A target band gap among crystals of space group Cm

Among 12 crystals of space group Cm, we look for one with a band gap of 0.81 eV, to within 0.07 eV. Calculations use PBEsol in GPAW 26.7.0, one candidate per run. These calculations start from structures that had already been relaxed with PBE.

Below, each candidate appears with its mean atomic mass, which is already known.

```
candidate      mean atomic mass (u)
Si3Sn2C5                      38.17
Zn3Hg2Te2Se2S                104.25
Al3Ga2As3P2                   50.71
Al3Ga2Sb5                     82.92
Si6GeSn                       44.98
SiGeSn                        73.14
Zn4TeSeS2                     66.53
HfSnC2                        80.31
LaLuY2O6                      58.77
Hf2Ta3WC6                     96.31
Ga3In3Sb4As2                  99.21
Ga2In4As3P3                   76.37
```

We choose candidates with one rule in mind: in earlier results for crystals of space group Cm, those with a higher mean atomic mass mostly had a smaller band gap. First up is Ga2In4As3P3, which gives 0.00 eV. That's too low, so next is a crystal with a lower mean atomic mass: LaLuY2O6, at 58.77 u. It gives 3.42 eV. Drawing a straight line through the two latest results gives a mean atomic mass of about 72.20 u. We take SiGeSn, at 73.14 u the closest of those left, and get 0.00 eV. A linear estimate based on the last two results gives a mean atomic mass of about 69.74 u. The closest remaining candidate, Zn4TeSeS2 with 66.53 u, gives 0.83 eV. This is the crystal we were looking for, so the search ends here.